### Finding the strain along [111] under uniaxial stress at which BaZrO3 (cubic perovskite) reaches the wanted mean nearest-neighbour distance

The question is at which strain along [111] under uniaxial stress the mean nearest-neighbour distance of BaZrO3 (cubic perovskite) reaches 2.262 Å, within 0.001 Å. I answer it with PBEsol calculations in VASP 6.6.1. I can run the calculations at -2.4, -1.2, 0, +1.2 and +2.4 % and at no other settings.

The first run, at 0 %, gives 2.269 Å. The value so far is too high. Since stretching a crystal usually moves its atoms apart, I move to −1.2 %, which gives 2.262 Å. It falls within the tolerance, which ends the search after two runs.